Finding the biaxial strain in the (001) plane that gives SnO2 (rutile) a target maximum zone-centre phonon frequency without LO shift

For SnO2 (rutile), we search for the biaxial strain in the (001) plane that gives a maximum zone-centre phonon frequency without LO shift of 672.1 cm⁻¹ within 2.0 cm⁻¹, using PBE+D3(BJ) in CP2K. The data set contains runs at -1, 0, +1 and +2 % only.

A first run at 0 % returns 705.2 cm⁻¹. Too high, but one run leaves the direction unknown. We therefore run at +1 %, which yields 688.7 cm⁻¹. A linear estimate from the last two runs puts the target near +2.0 %. We run at +2 %, the closest setting available, and obtain 672.9 cm⁻¹. This lies within the tolerance, so the search stops.